### Setting the mean nearest-neighbour distance of BaTi2PbO6 (Pmm2) by varying the shear strain between [001] and [010]

The aim here is to find the shear strain between [001] and [010] at which the mean nearest-neighbour distance of BaTi2PbO6 (Pmm2) comes to 2.032 Å, within 0.001 Å. Each step is a PBEsol calculation run in VASP. Since calculations could be done at 0, +1.5, +3 and +4.5 % only, the question must be answered among these values.

At +1.5 %, the starting point, the result is 2.036 Å. The value is above the target. With only one point we cannot tell the direction, so we try +3 % as well, which gives 2.032 Å. Since this is within the tolerance of the target value, the search is complete after two runs.